In this protocol the volume per atom of 10 crystals that contain strontium is calculated one crystal after the other with PET-MAD-S 1.6+D3(BJ) in UPET until one of them reaches 19.197 Å³ within 0.700 Å³. The table below gives the known mean atomic mass of all candidates.

```
candidate            mean atomic mass (u)
SrIn2P2 (P6_3/mmc)                   75.8
Rb4SrSe2F2 (P4/mmm)                  69.5
Sr2HfTiO6 (P4/mmm)                   49.8
BaSrTi2O6 (Pmma)                     41.7
Na2SrSnO4 (P-6m2)                    39.5
Sr2MgWO6 (P4/mcc)                    47.9
SrLi4N2 (I4_1/amd)                   20.5
Sr2SeS (P4/nmm)                      71.6
SrClF (P4/nmm)                       47.4
BaSrZr2O6 (Pmm2)                     50.3
```

Among crystals that contain strontium, a higher mean atomic mass has in earlier results mostly gone together with a larger volume per atom. The search uses this to decide which candidate to try.

1. The calculation for Rb4SrSe2F2, the first candidate, yields 42.701 Å³.
2. To bring the value down toward the target, a crystal with a lower mean atomic mass is chosen next: SrLi4N2, at 20.5 u, which gives 13.533 Å³.
3. This is too low, so the next candidate should have a higher mean atomic mass. We choose Na2SrSnO4, whose mean atomic mass is 39.5 u, and obtain 15.613 Å³.
4. Since the result lies below the target, we turn to a crystal with a higher mean atomic mass, namely SrClF at 47.4 u. It gives 19.563 Å³.

This lies within the tolerance around the target of 19.197 Å³, so this crystal is the one sought, found after four runs.